Using PBEsol+SOC in FLEUR, we seek the biaxial strain in the (110) plane for which the density of states near the Fermi level of RhRu3 (Cu3Au type) comes to 0.972 states/eV per atom, allowing a tolerance of 0.004 states/eV per atom. The calculations start from structures that had already been relaxed with PBEsol. Because the runs could be performed only at 0, +1, +2 and +3 %, the search for the wanted value is restricted to these settings.

A first calculation at 0 % gives 0.947 states/eV per atom. With the first run at a limit of the range and its value too low, the search could move in one direction only. It turned next to +2 %, and the result was 1.001 states/eV per atom. A straight line through the last two runs reaches the target at about +0.9 %. The nearest available setting is +1 %, which gives 0.972 states/eV per atom. The result falls within the tolerance, which ends the search after three runs.

Each run described in this section appears in the table below, arranged in the order in which it was made.

```json
[
  {"strain (%)": 0, "DOS within 0.2 eV of the Fermi level (states/eV per atom)": 0.947},
  {"strain (%)": 2, "DOS within 0.2 eV of the Fermi level (states/eV per atom)": 1.001},
  {"strain (%)": 1, "DOS within 0.2 eV of the Fermi level (states/eV per atom)": 0.972}
]
```